# Band gap among crystals of four elements

We search 11 crystals of four elements for a band gap of 0.38 eV, within 0.08 eV. The calculations use LDA in GPAW. One candidate is done at a time. The atomic positions and cells were relaxed with PBE before this step. Candidates and their known mean atomic mass:

| candidate | structure | mean atomic mass (u) |
|---|---|---|
| TiSiN2O | Cm | 24.0 |
| LaTaPb2O6 | R3 | 83.0 |
| Ga2Tl2Te3S | Cmcm | 120.4 |
| Li2MoSnO6 | R3 | 32.5 |
| TaPt4MoSi6 | Pm | 102.1 |
| TiPtSiGe | Pmn2_1 | 85.9 |
| Ga2In3Te3Se2 | C2/m | 102.5 |
| Hf2SiGeO8 | Cmmm | 48.8 |
| Ti3Co3SiGe2 | P-6 | 54.9 |
| GaIn2BN4 | Cm | 45.8 |
| Hf2TeSO10 | Pmc2_1 | 48.3 |

In crystals of four elements, the band gap is mostly smaller where the mean atomic mass is higher. Earlier results show this, and we use it to choose.

TiSiN2O is calculated first. It gives 1.96 eV.

The last result is too high. So a crystal with a higher mean atomic mass is next: LaTaPb2O6, with 83.0 u. It gives 2.32 eV.

LaTaPb2O6 breaks the rule of thumb. Its result lies further from the target. Other factors besides the mean atomic mass matter. The search continues. Since the result is too high, the next candidate has a higher mean atomic mass. This is Ga2Tl2Te3S, with 120.4 u. Its result: 0.43 eV.

That is close enough to 0.38 eV. This crystal is the answer.